The question here is the strain along [1-100] under uniaxial stress at which B2PN (P3m1) attains a Debye temperature of 1228.0 K, within 2.0 K, and it is answered by calculations with PBEsol in Quantum ESPRESSO. Runs could be performed at 0, +0.8, +1.6 and +2.4 % and at no other settings.

The first run, at 0 %, gives 1239.6 K. With the first run placed at the extreme end of the range and its result too high, the search could only move in one direction. +0.8 % was therefore tried next, giving 1228.5 K. The result falls within the tolerance, which concluded the search.